At which thickness of a film with (110) faces does the mean nearest-neighbour distance of Li2Se (antifluorite) reach 2.5342 Å, within 0.0030 Å? We answer this with r2SCAN calculations in GPAW. The available runs cover 4.3, 8.5, 12.8 and 17 Å and no other settings.

A first run at 17 Å returns 2.5665 Å. An extreme setting gives the first value, and that value is too high. The search therefore continues on the one remaining side with 8.5 Å, which returns 2.5346 Å. The run at 8.5 Å gives 2.5346 Å, which meets the target of 2.5342 Å. The search takes two runs.